We look for the biaxial strain in the (11-20) plane that brings the strain normal to the plane of LuYO3 (P3m1) to −1.85 %, allowing a tolerance of 0.20 %. The calculations use PBE in VASP. Calculations are available only at -2, -1, +1 and +2 %, so the answer has to be one of these settings.

At −2 %, the starting point, the result is 2.00 %. Because a crystal that is stretched in a plane usually gets thinner across it and the current value is too high, the search moves to −1 %. The result there is 0.98 %. A linear estimate based on the last two results gives about +1.8 %. The closest setting available is +2 %, and there the result is −1.82 %. Since this is within the tolerance of the target value, the search is complete after three runs.

The complete sequence of runs is set out in the following table.

| strain (%) | normal strain (%) |
|---|---|
| −2 | 2.00 |
| −1 | 0.98 |
| 2 | −1.82 |